Volume per atom of Si2Ge2SnC (Cm) as a function of biaxial strain in the (001) plane

The aim is the biaxial strain in the (001) plane giving Si2Ge2SnC (Cm) a volume per atom of 18.474 Å³, within 0.040 Å³, found by PET-MAD-S 1.6 calculations in UPET 0.3.1. Values exist only at -1.2, 0, +1.2 and +2.4 %, with no intermediate settings.

The first run, at 0 %, gives 18.720 Å³. The value so far is too high. Since stretching a crystal usually gives it more volume, the next run uses -1.2 %, which gives 18.458 Å³. This meets the target within the tolerance and concludes the search.